Search among crystals that contain silicon for a specified Debye temperature

Among 11 crystals that contain silicon, a crystal with a Debye temperature of 753.3 K (tolerance 20.0 K) is sought. Candidates are calculated one after the other with PET-OMAD-S using UPET 0.3.1. The following table gives the mean atomic mass, already known, for every candidate.

```
candidate      structure  mean atomic mass (u)
Mo2Si3Ge            Amm2                  58.1
SrSi2             P4_132                  47.9
Hf4SiGe3S4         I-42m                  90.7
TiNiSi      half-Heusler                  44.9
SiSb2               Pa-3                  90.5
TiMoSiGe           P-6m2                  61.1
Cu2HgSiS4          I-42m                  60.5
PdPtSi2           Pmc2_1                  89.4
BaZn2Si2          I4/mmm                  64.9
SiGe4SnN8            R3m                  39.2
SiSe2           P4_12_12                  62.0
```

In earlier results for crystals that contain silicon, the mean atomic mass and the Debye temperature mostly change in opposite directions: a higher mean atomic mass is accompanied by a lower Debye temperature. The choice of candidates follows this trend.

A first calculation is made for Mo2Si3Ge, giving 633.2 K. The value falls short of the target. Next, TiNiSi is chosen for its lower mean atomic mass (44.9 u), and 582.7 K is obtained. With TiNiSi, the distance to the target increases, so the mean atomic mass cannot be the only relevant quantity. The search is carried on. Since the result is too low, a lower mean atomic mass is required. The candidate SiGe4SnN8 (39.2 u) gives 751.5 K. The search is ended here, since this crystal is the one sought. It was found after three runs.